This section concerns the share of Si replaced by Ge needed for the lattice parameter a of Si (diamond) to reach 3.84 Å, within a tolerance of 0.01 Å. I ran PET-MAD-S 1.6 calculations in UPET 0.3.1 at successive settings. Calculations can be carried out only at the following settings: 0, 25, 50, 75 and 100 %.

My first run used 100 % and gave a value of 4.02 Å. Starting from an extreme setting gave a value that was too high. With every remaining setting on one side, 50 % was tried next, and the result was 3.93 Å. This step went the right way but fell short, so the next run used 0 %. It gave 3.85 Å. The result agrees with the target within the tolerance, and the search was complete after three runs.